**Search among crystals that contain niobium for a given elastic constant C44**

Which of 14 crystals that contain niobium has an elastic constant C44 of 107 GPa, within 6 GPa? Runs with PET-OMAD-S in UPET test one candidate at a time. The formation energy of every candidate is known from earlier calculations:

```
candidate    structure  formation energy (eV/atom)
NbWC              P3m1                      −0.326
ZrHfNb2N4        P-6m2                      −1.628
NbN            WC type                      −1.351
NbVSi             P3m1                       0.034
HfNb3B8         P6/mmm                      −0.859
Nb2WCN2           P3m1                      −0.900
ScNbTe2          P-3m1                      −0.669
TaNbSi            P3m1                      −0.053
TaNb5As6         P-6m2                      −0.716
NbAlC2          P6_3mc                       0.122
Hf4Ta5NbSi6         P3                      −0.687
Hf2TiNb2N5        I4mm                      −1.645
HfNbWC3           P3m1                      −0.537
Ti2TaNbN4          R3m                      −1.565
```

The choice uses a trend seen before in crystals that contain niobium. Crystals of this kind with a higher formation energy mostly have a lower elastic constant C44.

The search starts with NbWC. Result: 73 GPa.

The result is too low. Next is a crystal with a lower formation energy: ScNbTe2, with −0.669 eV/atom. It gives 104 GPa.

It meets the target of 107 GPa within the tolerance. The search stops after two runs.